The task is to find a crystal with a band gap of 2.6 eV, within 0.1 eV, among 9 crystals of three elements. Calculations run one by one with HSE06 in VASP 6.6.1.

The mean atomic mass is already known for every candidate:

```
candidate         structure  mean atomic mass (u)
NiSiGe         half-Heusler                  53.1
RbCdF3     cubic perovskite                  51.0
TlSbF8                 Amm2                  47.8
CaSi2O5                C2/c                  22.0
GaB3N4                P-43m                  19.8
CdSnO3                  R-3                  55.8
TiSnO3                 P4mm                  42.9
Al3InN4                P3m1                  31.5
Zn2SeO                P-4m2                  56.4
```

Among crystals of three elements, a higher mean atomic mass mostly goes with a smaller band gap. This is known from earlier results. The search uses it to pick candidates.

1. Candidate 1 is GaB3N4. The calculated band gap is 5.0 eV.
2. Too high. So the next pick has a higher mean atomic mass. Al3InN4, with 31.5 u, gives 2.7 eV.

This crystal fits. The search is complete after two runs.